The search covers 10 crystals that contain hafnium, with the aim of finding a band gap of 3.256 eV (tolerance 0.100 eV). Candidates were calculated one after another with r2SCAN+rVV10 in VASP 6.6.1. All crystal structures were relaxed beforehand with r2SCAN. The candidates and their known values of mean atomic mass are given in the table below.

| candidate | structure | mean atomic mass (u) |
|---|---|---|
| Hf3TaSi8 | C222 | 78.42 |
| Hf5C4N | R-3m | 95.45 |
| Hf2TiMoSi4 | Pm | 76.64 |
| Hf3TiO8 | Pmmm | 59.28 |
| HfTiNb2Si4 | Pmmm | 65.56 |
| Zr2HfPb3O9 | P3m1 | 75.10 |
| HfWSiC | R3m | 100.61 |
| HfSi2GeO8 | Immm | 36.27 |
| Hf3TiO8 | Immm | 59.28 |
| Sr3Hf2O7 | I4/mmm | 60.99 |

For crystals that contain hafnium, earlier results indicate that the band gap tends to be smaller when the mean atomic mass is higher. This was used to select the next candidate.

First, Hf2TiMoSi4 was calculated. The result is 0.000 eV. To raise the result, a candidate with a lower mean atomic mass was selected: HfSi2GeO8, with 36.27 u. It gives 3.265 eV. This crystal is the one sought, and the search ends after two runs.